### Selecting from point defects in crystals that contain yttrium by defect formation energy

Which of 11 point defects in crystals that contain yttrium has a defect formation energy within 0.3 eV of 5.4 eV? Candidates are calculated one by one with PBE in the unnamed code. For each candidate, the maximum shift of a host atom from earlier calculations is given below.

```
candidate	crystal structure	defect	max. shift of a host atom (Å)
LaYNb2O8	C2	Nb vacancy (site 2 of 2), cell of 23 atoms	0.5
YScCo4B4	P4/mmm	Y-on-Co antisite, cell of 40 atoms	0.4
Y4Bi3Sb	Pm-3m	Sb-on-Bi antisite, cell of 32 atoms	0.0
LaY	R3m	C interstitial, cell of 25 atoms	0.1
Y2Sc2InN5	C2/m	Sc-on-Y antisite, cell of 30 atoms	0.1
YTiSi	P4/nmm	Ti vacancy, cell of 23 atoms	0.1
LaYTa2O8	C2	Y-on-Ta antisite (site 1 of 2), cell of 24 atoms	0.3
YSc5In2N8	R3m	Sc-on-In antisite (site 2 of 2), cell of 48 atoms	0.1
YGaIn2N4	Cm	Ga vacancy, cell of 31 atoms	0.4
Y2Sc3N5	I4/mmm	N vacancy (next to 1 Sc and 5 Y), cell of 49 atoms	0.1
YGa5Co	P4/mmm	Co vacancy, cell of 27 atoms	0.1
```

Among point defects in crystals that contain yttrium, a larger maximum shift of a host atom has mostly gone with a higher defect formation energy in earlier results. The choice of candidates follows this trend.

1. Starting with the Sc-on-In antisite in YSc5In2N8, the result is -4.4 eV.
2. To bring the value up, the Y-on-Co antisite in YScCo4B4 is calculated next, with a larger maximum shift of a host atom of 0.4 Å. It yields 5.2 eV.

The value falls inside the tolerance. This is the crystal the search was for.